# Target mean nearest-neighbour distance for GaCuO2 (R-3m), varying the biaxial strain in the (10-10) plane

Goal: find the biaxial strain in the (10-10) plane at which the mean nearest-neighbour distance of GaCuO2 (R-3m) reaches 1.890 Å, within 0.001 Å. Calculations with r2SCAN in the unnamed code answer this. We can run at -0.5, 0, +0.5 and +1 %, nothing in between.

A first calculation at 0 % yields 1.884 Å. Next run: +0.5 %, chosen because the value is too low and stretching a crystal usually moves its atoms apart. It gives 1.890 Å. Close enough to 1.890 Å, and the search stops here.